**Screening crystals of space group P3m1 for a target maximum zone-centre phonon frequency without LO shift**

The task is to find, among 13 crystals of space group P3m1, a crystal whose maximum zone-centre phonon frequency without LO shift is 885.0 cm⁻¹ to within 30.0 cm⁻¹. The maximum zone-centre phonon frequency without LO shift is computed with PBE in CP2K, one crystal after another. Earlier calculations give the mean nearest-neighbour distance of each candidate, as listed in the table below.

```
candidate  mean nearest-neighbour distance (Å)
Si2SnC3                                  1.838
CdPbSe2                                  2.767
B3AsPN                                   1.805
InBSbP                                   2.224
GeSiC2                                   1.921
GaAlP2                                   2.386
AlGaInSb3                                2.731
Pb2TeSe                                  3.032
CaLiGaAs2                                2.605
RuWC2                                    1.989
SrGaGeH                                  2.153
Cd3SeS2                                  2.590
NbCrCN                                   2.104
```

Previous results for crystals of space group P3m1 indicate that the maximum zone-centre phonon frequency without LO shift is mostly lower when the mean nearest-neighbour distance is larger. That helps us choose among the candidates.

The first calculation, for NbCrCN, gives 702.2 cm⁻¹. As the value falls short of the target, the next candidate is chosen with a smaller mean nearest-neighbour distance. This is GeSiC2 (1.921 Å), which yields 780.4 cm⁻¹. The result is below target, so B3AsPN, with a smaller mean nearest-neighbour distance of 1.805 Å, is next. It gives 967.5 cm⁻¹. Drawing a straight line through the last two results, we expect the target at a mean nearest-neighbour distance of roughly 1.856 Å. We take Si2SnC3 (1.838 Å) and obtain 864.8 cm⁻¹. So this is the crystal we were looking for.